The question addressed here is the biaxial strain in the (111) plane needed for the strain normal to the plane of HfPtSi (half-Heusler) to reach 1.2 % within 0.1 %. It is answered by rSCAN calculations run in VASP. Calculations are available only at -1.5, -0.75, +0.75 and +1.5 %.

A first calculation at +1.5 % yields −1.1 %. So far the value is too low. It is known that a crystal that is stretched in a plane usually gets thinner across it. The next run accordingly used −0.75 % and obtained 0.6 %. A straight line through the last two runs reaches the target at about −1.54 %. The nearest available setting is −1.5 %, which gives 1.2 %. The value falls within the tolerance, which ends the search after three runs.